# A target minimum direct gap among crystals of three elements

To find a crystal with a minimum direct gap of 4.27 eV, within 0.20 eV, among 14 crystals of three elements, we calculate the minimum direct gap of the candidates one by one, with PBE in Quantum ESPRESSO.

For each candidate the formation energy is known from earlier calculations, and the values are as follows.

| candidate | structure | formation energy (eV/atom) |
|---|---|---|
| MgZn2O3 | C2 | -1.814 |
| Mg2Zr3O8 | P6_3mc | -3.082 |
| MgHgSe2 | P6_3mc | -0.707 |
| NaBiS2 | Fdd2 | -0.734 |
| Zr2HfO6 | I4/mmm | -3.389 |
| Ti2Sn3O10 | P-42_1m | -2.128 |
| GaHO2 | Pmn2_1 | -1.507 |
| Ge3Sn3P8 | R3 | 0.197 |
| Sr2ClF3 | R3m | -3.550 |
| Ba2I2O | Ibam | -2.284 |
| NaBiO2 | P4mm | -1.193 |
| Si7Ge4Sn3 | Cm | 0.090 |
| In2SeS | Pmn2_1 | -0.497 |
| ScBiO3 | P6_3/mmc | -2.281 |

Among crystals of three elements, a higher formation energy has mostly gone with a smaller minimum direct gap in earlier results. We use this to decide which candidate to try.

First we calculate MgHgSe2 and obtain 0.20 eV.

Since the value is too low, we pick a candidate with a lower formation energy. That is Sr2ClF3, at -3.550 eV/atom, which yields 5.85 eV.

A straight line through the last two results puts the target at a formation energy of about -2.755 eV/atom. Of the remaining candidates, Mg2Zr3O8 comes nearest (-3.082 eV/atom), and it gives 4.15 eV.

With this crystal the target of 4.27 eV is met, and the search ends after three runs.